## Crystals of three elements screened for a wanted band gap

We searched 16 crystals of three elements for one with a band gap of 3.62 eV, within 0.10 eV. Each candidate was calculated in turn with rev-vdW-DF2+U in VASP. The structures used here had been relaxed with PBEsol. The mean atomic mass of each candidate is known and given in the table.

```json
[
  {"candidate": "CdCoSe2 (Cm)", "mean atomic mass (u)": 82.32},
  {"candidate": "TiMnO3 (R-3)", "mean atomic mass (u)": 30.16},
  {"candidate": "BaReO3 (P6_3/mmc)", "mean atomic mass (u)": 74.31},
  {"candidate": "MgCdSe2 (P3m1)", "mean atomic mass (u)": 73.66},
  {"candidate": "HfTi3O8 (I-42m)", "mean atomic mass (u)": 37.51},
  {"candidate": "MgZnO2 (Cm)", "mean atomic mass (u)": 30.42},
  {"candidate": "MgZnSe2 (Cm)", "mean atomic mass (u)": 61.91},
  {"candidate": "CsMgCl3 (P6_3/mmc)", "mean atomic mass (u)": 52.71},
  {"candidate": "CsCuCl3 (P6_3/mmc)", "mean atomic mass (u)": 60.56},
  {"candidate": "CsNiCl3 (P6_3/mmc)", "mean atomic mass (u)": 59.59},
  {"candidate": "Hf3TiO8 (I-42m)", "mean atomic mass (u)": 59.28},
  {"candidate": "MnGeO3 (R-3)", "mean atomic mass (u)": 35.11},
  {"candidate": "K2MnF4 (I4/mmm)", "mean atomic mass (u)": 29.88},
  {"candidate": "ZrMnO3 (R-3)", "mean atomic mass (u)": 38.83},
  {"candidate": "HfTiO4 (I4_1/a)", "mean atomic mass (u)": 48.39},
  {"candidate": "BaMnO3 (P6_3/mmc)", "mean atomic mass (u)": 48.05}
]
```

Among crystals of three elements, a higher mean atomic mass mostly goes with a smaller band gap, according to earlier results. This trend guided the search.

HfTi3O8 was calculated first. It gives 2.88 eV. The value is too low. The next candidate, K2MnF4, has a lower mean atomic mass of 29.88 u and gives 3.57 eV. The result lies within the tolerance. This crystal is the one sought for a target of 3.62 eV, found after two runs.